A search through crystals of space group P6_422 for a specific lattice parameter c

We have 8 crystals of space group P6_422 and want the one whose lattice parameter c is 6.573 Å, give or take 0.060 Å. Each candidate is calculated separately with PBE in the unnamed plane-wave code. For each candidate the mean atomic mass is already available:

| candidate | mean atomic mass (u) |
|---|---|
| SiO2 | 20.03 |
| GeO2 | 34.88 |
| WSn2 | 140.42 |
| TaSi2 | 79.04 |
| NbSi2 | 49.69 |
| HfSi2 | 78.22 |
| MoSn2 | 111.12 |
| CrSn2 | 96.47 |

Earlier results for crystals of space group P6_422 show that those with a higher mean atomic mass mostly have a larger lattice parameter c. That is a useful guide when choosing the next candidate.

1. The first candidate is MoSn2, and its lattice parameter c comes out at 7.497 Å.
2. The result is above the target, so I moved to a crystal with a lower mean atomic mass, namely HfSi2 (78.22 u). That gives 6.862 Å.
3. A linear estimate from the last two results suggests a mean atomic mass of about 63.25 u. Among those left, NbSi2 is closest with 49.69 u. Its result is 6.611 Å.

So this crystal is the one, found after three runs.